## Selecting from crystals of space group P-43m that contain selenium by their elastic constant C44

The aim is to find, among 12 crystals of space group P-43m that contain selenium, a crystal whose elastic constant C44 is 15.4 GPa within 1.0 GPa. We calculate one candidate after another, using PET-OMAD-S in UPET. The following table summarises what earlier calculations tell us about the formation energy of each candidate.

```
candidate  formation energy (eV/atom)
Hg4TeSe3                       −0.177
Cs4TiSe4                       −1.214
Cd4TeSe3                       −0.508
Zn4Te3Se                       −0.456
Mg3ZnSe4                       −1.067
NbAu3Se4                       −0.292
Cu3PSe4                        −0.127
Rb4TiSe4                       −1.164
Zn4TeSe3                       −0.589
Mg4TeSe3                       −1.104
Cu3AsSe4                       −0.123
K4TiSe4                        −1.171
```

To choose the next candidate, we rely on a trend seen in earlier results for crystals of space group P-43m that contain selenium: a higher formation energy mostly comes with a higher elastic constant C44.

The first candidate is Cu3AsSe4, and its elastic constant C44 comes out as 24.4 GPa. The value is too high. Zn4Te3Se has a lower formation energy, namely −0.456 eV/atom, so it comes next, giving 32.3 GPa. The result for Zn4Te3Se moved away from the target, against the rule of thumb, so the formation energy is not all that counts. We carry on with the search. To bring the result down, we choose Mg4TeSe3, whose formation energy is lower at −1.104 eV/atom. The calculation gives 16.1 GPa. With this result inside the tolerance, the search has found its crystal after three runs.